The question is which of 12 films that contain hafnium has a density of states near the Fermi level of 1.559 states/eV per atom, within 0.030 states/eV per atom. It is answered by calculating the density of states near the Fermi level of the candidates one by one, with PBEsol in VASP 6.6.1. The mean nearest-neighbour distance of each candidate is known from earlier calculations and is listed in the following table.

| candidate | crystal structure | film | mean nearest-neighbour distance (Å) |
|---|---|---|---|
| ZrHf3CN(010) | Amm2 | 7.5 Å | 2.209 |
| HfTa(11-20) | R-3m | 7.6 Å | 2.867 |
| Hf5NbN6(100) | C2/m | 4.7 Å | 2.164 |
| HfTiC2(10-10) | R-3m | 5.5 Å | 2.037 |
| HfBe2(11-20) | P6/mmm | 7.5 Å | 2.310 |
| Hf3Be2Sn5(11-20) | – | 8 Å, Be at the surface | 2.796 |
| Hf2CN(010) | Pmmn | 4.5 Å | 2.187 |
| Hf2Cu(100) | I4/mmm | 7.8 Å | 2.744 |
| Zr2HfCN2(010) | Imm2 | 4.6 Å | 2.200 |
| HfTa2C3(10-10) | P-3m1 | 11.0 Å | 2.111 |
| HfNb2CN2(010) | Imm2 | 4.4 Å | 2.157 |
| Hf2Nb3W3Si6Ge4(100) | – | 12 Å, Hf at the surface | 2.648 |

For films that contain hafnium, the mean nearest-neighbour distance and the density of states near the Fermi level have mostly risen together in earlier results: a larger mean nearest-neighbour distance went with a higher density of states near the Fermi level. The next candidate is chosen on this basis.

A value of 0.470 states/eV per atom is obtained for HfNb2CN2(010), the first candidate. A larger mean nearest-neighbour distance should bring the value up, so HfTa(11-20) is chosen, with 2.867 Å. Its result is 1.559 states/eV per atom. With this crystal the target is reached, so no further candidates need to be calculated.